At which biaxial strain in the (0001) plane does the band gap of AlInO3 (R3m) reach 1.88 eV, within 0.03 eV? We answer this with PBEsol calculations in ABINIT 10.8.3. The accessible settings are restricted to -2.4, -1.2, 0, +1.2 and +2.4 %.

The run at -1.2 % returns 2.31 eV. The result lies above the target. To find the direction, we calculate at +1.2 % and obtain 2.04 eV. A linear estimate from the last two runs points to about +2.6 %. We run the nearest setting, +2.4 %, and obtain 1.89 eV. The result lies within tolerance, so the search stops after three runs.

The complete sequence of runs is given in the following table.

```
strain (%)  band gap (eV)
-1.2                 2.31
1.2                  2.04
2.4                  1.89
```